### Identification of a crystal of prescribed band gap among crystals that contain arsenic

A band gap of 2.4 eV, within 0.1 eV, was sought among 11 crystals that contain arsenic by calculating one candidate at a time with HSE06 in the unnamed plane-wave code. Before the present calculations, all structures had been relaxed using PBE.

The mean atomic mass of each candidate is already known and is listed below.

```
candidate,mean atomic mass (u)
Al2AsP (P3m1),40.0
Mg4As2O9 (P-3c1),26.1
AlGa4Sb3AsP (P1),77.7
Ga3In2As5 (C2),81.3
Ge3Sn3As8 (R-3m),83.8
Tl3AsSeS2 (Cm),118.7
In2SbAs (R3m),106.6
Al2Ga2SbAs3 (R3m),67.5
CdAs (NiAs type),93.7
AlGaInAs3 (P3m1),72.7
GaIn4As2P3 (I-4m2),77.2
```

The selection was guided by earlier results for crystals that contain arsenic, in which a higher mean atomic mass is mostly accompanied by a smaller band gap. The calculation for AlGaInAs3, taken first, gave 0.8 eV. As the value fell short of the target, Mg4As2O9, whose mean atomic mass is lower at 26.1 u, was calculated next and gave 4.9 eV. As the value exceeded the target, Al2Ga2SbAs3, whose mean atomic mass is higher at 67.5 u, was calculated next and gave 0.5 eV. By a linear estimate from the two latest results, the target corresponds to a mean atomic mass of about 49.6 u. The closest remaining candidate, Al2AsP at 40.0 u, yielded 2.4 eV. Since the result corresponds to the target of 2.4 eV, this crystal was taken as the one sought.